# Finding one of the crystals of space group P-4m2 with the wanted maximum zone-centre phonon frequency without LO shift

The question for this part of the work was which of 9 crystals of space group P-4m2 reaches a maximum zone-centre phonon frequency without LO shift of 583.3 cm⁻¹, within 10.0 cm⁻¹. We answered it with SevenNet-0 calculations in SevenNet 0.13.0, one candidate after another. The volume per atom of each candidate is known from earlier calculations and is listed in the table below.

```
candidate    volume per atom (Å³)
Li2TaSe2                     20.6
ZrHfO4                       11.5
ScNbO4                       10.7
TiSiC2                       11.7
LaNbO4                       12.6
Al2Ga4As3P3                  22.2
GaIn2Cu3Se6                  24.5
NbSiC2                       12.4
YNbO4                        11.7
```

Among crystals of space group P-4m2, a larger volume per atom has generally gone together with a lower maximum zone-centre phonon frequency without LO shift in earlier results, so the search was steered accordingly.

The first candidate was GaIn2Cu3Se6, whose maximum zone-centre phonon frequency without LO shift came out as 227.7 cm⁻¹.

That was lower than wanted, so the search continued with NbSiC2, which has a smaller volume per atom at 12.4 Å³. Its result was 689.5 cm⁻¹.

Since the value lay above the target, the next candidate was LaNbO4, which has a larger volume per atom of 12.6 Å³, and its calculation returned 631.4 cm⁻¹.

That was higher than wanted, so the search continued with Li2TaSe2, which has a larger volume per atom at 20.6 Å³. Its result was 484.0 cm⁻¹.

Taken together, the results so far and the rule that guided the search place the wanted crystal at a volume per atom between 12.6 Å³ and 20.6 Å³, yet none of the untried candidates falls in that range, so the search ends here without a match. The closest result was that of LaNbO4, at 631.4 cm⁻¹.